# Determination of the thickness of a film with (11-20) faces required for a target minimum direct gap in InAs (wurtzite)

For InAs (wurtzite), the thickness of a film with (11-20) faces required to bring the minimum direct gap to 1.14 eV, within 0.05 eV, was established by a series of r2SCAN calculations with VASP 6.6.1. No runs are possible at settings other than 4.3, 6.4, 8.6 and 10.7 Å.

The first calculation, performed at 4.3 Å, yielded 2.08 eV. The first run sat at the edge of the available settings and exceeded the target. The search therefore moved inward to 8.6 Å, where the result was 1.40 eV. The result moved toward the target without reaching it. A run at 10.7 Å, further in the same direction, gave 1.14 eV. This is within the tolerance, and the search was therefore ended.

The runs described above are summarized below in chronological order.

```json
[
  {"thickness (Å)": 4.3, "minimum direct gap (eV)": 2.08},
  {"thickness (Å)": 8.6, "minimum direct gap (eV)": 1.40},
  {"thickness (Å)": 10.7, "minimum direct gap (eV)": 1.14}
]
```